**Dependence of the density of ZrPCl (P3m1) on biaxial strain in the (0001) plane**

For ZrPCl (P3m1), the biaxial strain in the (0001) plane is sought that gives a density of 3.91 g/cm³ to within 0.01 g/cm³. Each setting is evaluated with PBE+D3(BJ) in VASP. Calculations are available only at -1.6, -0.8, 0, +0.8 and +1.6 %, so the question can be answered only for these settings.

At 0 %, the initial calculation yields 3.81 g/cm³. It is known that stretching a crystal usually lowers its density. With the current value too low, the search therefore continues at -1.6 %, where the result is 3.91 g/cm³. Since the target of 3.91 g/cm³ is met within the tolerance, the search stops here.